The goal is a minimum direct gap of 1.712 eV, within 0.010 eV, for Ta3VO10 (Amm2). The setting to adjust is the biaxial strain in the (100) plane, and each run uses PBE in VASP 6.6.1. For this exercise, the available settings are limited to 0, +0.75, +1.5 and +2.25 %.

Starting at +0.75 %, the result is 1.857 eV.

With the result above the target and only one run done, the direction is unclear. A run at +1.5 % gives 1.779 eV.

The last two runs, joined by a straight line, point to about +2.14 %. At +2.25 %, the nearest setting available, the result is 1.710 eV.

That is close enough to 1.712 eV to lie within the tolerance, so the search stops after three runs.